## Pressure required for a target longitudinal speed of sound in ScN (rock salt)

For ScN (rock salt), the pressure that gives a longitudinal speed of sound of 10.28 km/s within 0.01 km/s is determined with PBEsol, using Quantum ESPRESSO. The available settings are limited to 0, 1.5, 3 and 6 GPa.

At 0 GPa, a value of 9.98 km/s is obtained in the first run. 1.5 GPa was chosen next and gave 10.06 km/s. It was selected because the first run, made at an extreme setting, gave a value that was too low, which leaves only the settings on one side. By linear estimate, the target should be reached at about 5.6 GPa. The next run is therefore made at 6 GPa, which gives 10.28 km/s. The target of 10.28 km/s is thereby met within the tolerance. No further runs are needed.